Search for a given density among crystals of two elements

Which of 8 crystals of two elements has a density of 4.3 g/cm³, within a tolerance of 0.4 g/cm³? To answer this, the density is computed for each candidate in turn with PBE in the unnamed plane-wave code.

The table below gives the mean atomic mass, known in advance, for every candidate.

| candidate | structure | mean atomic mass (u) |
|---|---|---|
| BeAl3 | P-6m2 | 22 |
| NbAg3 | P6/mmm | 104 |
| InTe | rock salt | 121 |
| CsSe2 | cubic Laves | 97 |
| Hf4H3 | P3m1 | 102 |
| BAs | P4_32_12 | 43 |
| AlP | P4_2/mnm | 29 |
| WGe | rock salt | 128 |

Earlier results for crystals of two elements show that those with a higher mean atomic mass mostly have a higher density, and this tendency guides the choice of candidates.

Starting with BeAl3, the calculated density amounts to 2.5 g/cm³. Because this value is below the target, the next calculation concerns BAs, whose mean atomic mass is higher, at 43 u. It returns 4.3 g/cm³. Accordingly, this is the crystal sought, and no further candidates need to be examined.